Problem: which of 10 crystals that contain oxygen has a volume per atom of 13.64 Å³, to within 0.20 Å³? We calculate the volume per atom with HSE06 in VASP, one candidate at a time.

The mean atomic mass is already known for every candidate and is listed below.

| candidate | structure | mean atomic mass (u) |
|---|---|---|
| Ge2Bi2O7 | Fd-3m | 61.38 |
| SrZnO2 | R-3m | 46.25 |
| BaSrBi2O6 | Cm | 73.89 |
| SnO2 | fluorite | 50.24 |
| InGaZnO4 | R3m | 44.85 |
| Pb2Bi2O7 | Fd-3m | 85.85 |
| Sn2Bi2O7 | Fd-3m | 69.76 |
| Si2Bi2O7 | Fd-3m | 53.28 |
| Li3VO4 | I-42m | 16.97 |
| NbAlO4 | P2_12_12 | 30.65 |

In earlier work on crystals that contain oxygen, crystals with a higher mean atomic mass mostly had a larger volume per atom. We rely on this trend, within crystals that contain oxygen, to pick the next candidate. Starting with NbAlO4, we find a volume per atom of 10.09 Å³. With the value too low, the next choice is Ge2Bi2O7, which has a higher mean atomic mass of 61.38 u and gives 11.84 Å³. The result is below target, so Sn2Bi2O7, with a higher mean atomic mass of 69.76 u, is next. It gives 13.55 Å³. We have found the crystal we were looking for, after three runs.